For SrO (rock salt), the aim is a Young's modulus of 179.08 GPa, within 4.00 GPa. The share of Sr replaced by Mg is varied, and each setting is calculated with PBE+D3(BJ) in VASP. Calculations are available only at 0, 25, 50 and 75 %.

The search begins at 75 %, which yields 219.44 GPa. The first run used an extreme setting, and its value was too high. Only settings on one side therefore remain. The next run uses 25 %. It gives 158.76 GPa.

The last two runs define a straight line that meets the target at roughly 42 %. The setting 50 % lies closest to this. It gives 180.39 GPa. This lies within the tolerance of the target, and the search ends.